Among crystals of space group P-43m, a crystal with the wanted maximum zone-centre phonon frequency without LO shift

The task is to find, among 9 crystals of space group P-43m, a crystal whose maximum zone-centre phonon frequency without LO shift lies within 20 cm⁻¹ of 201 cm⁻¹. Candidates are calculated one after the other with PET-OMAD-S in UPET.

Earlier calculations give the following bulk modulus for each of the candidates.

```
candidate,bulk modulus (GPa)
TaCu3S4,41.8
TaCu3Se4,35.5
Zn4TeSe3,58.3
NbCu3S4,43.2
NbCu3Se4,37.1
TaCu3Te4,32.5
Mg4TiN4,129.4
SiSn3C4,147.6
Mg4HfN4,133.3
```

In earlier results for crystals of space group P-43m, a higher maximum zone-centre phonon frequency without LO shift is mostly found together with a higher bulk modulus. This helps in picking the next candidate.

Starting with TaCu3Se4, the calculation gives 271 cm⁻¹. With the value too high, a candidate with a lower bulk modulus follows. TaCu3Te4, whose bulk modulus is 32.5 GPa, gives 220 cm⁻¹. With this, the search has found the crystal it was looking for after two runs.